### GaIn3O6 (R3): adjusting biaxial strain in the (0001) plane to reach a chosen minimum direct gap

We look for the biaxial strain in the (0001) plane that gives GaIn3O6 (R3) a minimum direct gap of 1.12 eV, to within 0.01 eV, using PBEsol in Quantum ESPRESSO. Before these calculations, another method, PBE, relaxes the crystal structures. We can run the calculations only at 0, +1, +2 and +3 %.

At 0 % the calculation returns 1.18 eV. At the extreme setting tried first, the value is too high, so only one direction is open. The next run takes +2 % and returns 1.02 eV. From the last two runs a straight line gives roughly +0.7 %. We take +1 % as the nearest setting. Result: 1.11 eV. The result falls within the tolerance, and the search ends.